Adjusting shear strain between [0001] and [11-20] to obtain a given mean nearest-neighbour distance for Ba3Na3BiP2 (P-6)

The question taken up next concerns Ba3Na3BiP2 (P-6): which shear strain between [0001] and [11-20] gives it a mean nearest-neighbour distance of 3.143 Å, to within 0.002 Å? It is settled by calculations with PBEsol in the unnamed code. Calculations are available at 0, +1.8, +3.6 and +5.4 % and at no other settings.

The first run, at 0 %, gives 3.156 Å. The first run was placed at one end of the range of settings, and its result came out too high. Only settings on one side are left to try, so the search moves to +3.6 %, which gives 3.132 Å. Drawing a straight line through the two latest points, one expects the target at roughly +2.0 %. At +1.8 %, the nearest setting available, the calculation gives 3.144 Å. With this result inside the tolerance, the search stops here, having taken three runs.